Using AM05 in VASP, we search for the biaxial strain in the (11-20) plane that gives MgSe (wurtzite) a minimum direct gap of 2.39 eV, within 0.02 eV. The crystal structures had been relaxed with PBEsol before these calculations. The choice is limited to 0, +1.5, +3 and +4.5 %, because runs were possible only at these settings.

Starting at 0 % gives a value of 2.66 eV.

With the first run at the limit of the range and its value too high, only the settings on the far side were left to try. +3 % came next and gave 2.40 eV. The difference from the target is within the tolerance, and the search was complete after two runs.